# Crystals that contain aluminium selected by their minimum direct gap

One by one, 13 crystals that contain aluminium are calculated with TASK in GPAW, with the goal of finding a minimum direct gap of 0.4 eV within 0.1 eV. The structures used here had previously been relaxed with r2SCAN.

Each candidate's mean atomic mass, known beforehand, appears in the table below.

\begin{tabular}{lrr}
\hline
candidate & structure & mean atomic mass (u) \\
\hline
SrAl2SnO6 & I-42m & 35.63 \\
Al2InP3 & I-4m2 & 43.62 \\
AlInP2 & I-42d & 50.94 \\
YAlN2 & C2/m & 35.98 \\
AlIn2AsP2 & P3m1 & 65.58 \\
Al2InAs3 & I-4m2 & 65.59 \\
AlIn2Sb3 & Imm2 & 103.65 \\
Al2Se3 & I4\_1md & 58.18 \\
Sc2AlN3 & Immm & 26.49 \\
Al3InAs4 & I-42m & 61.93 \\
AlCuSe2 & I-42d & 62.12 \\
Al2SbAs & Pmn2\_1 & 62.66 \\
SrAl2Bi2 & P6\_3/mmc & 111.91 \\
\hline
\end{tabular}

Among crystals that contain aluminium, a higher mean atomic mass has mostly gone together with a smaller minimum direct gap in earlier results, and the search makes use of this. The search starts with Al2InP3, whose minimum direct gap is found to be 2.6 eV. Since the value is too high, we move to a crystal with a higher mean atomic mass, namely AlIn2Sb3 at 103.65 u. Its result is 1.1 eV. This is too high, so a crystal with a higher mean atomic mass is chosen next: SrAl2Bi2, with a mean atomic mass of 111.91 u. It gives 0.5 eV. Since this result falls within the tolerance, this is the crystal that was sought, found after three runs.